For ZrNbN2 (P-6m2), the biaxial strain in the (0001) plane is sought at which a mean nearest-neighbour distance of 2.240 Å is obtained, with a tolerance of 0.001 Å. All runs were carried out with r2SCAN in VASP. Runs are possible at -1, -0.5, 0, +0.5 and +1 % only, and no other settings were considered.

The initial run is performed at +1 % and gives 2.255 Å. Because stretching a crystal usually moves its atoms apart, and the current value is too high, the search was moved to +0.5 %. There, 2.250 Å was obtained. A straight line through the last two results reaches the target at about -0.50 %. The nearest available setting, -0.5 %, gives 2.240 Å. The target value, 2.240 Å, is thus reached within the tolerance, and the search was stopped.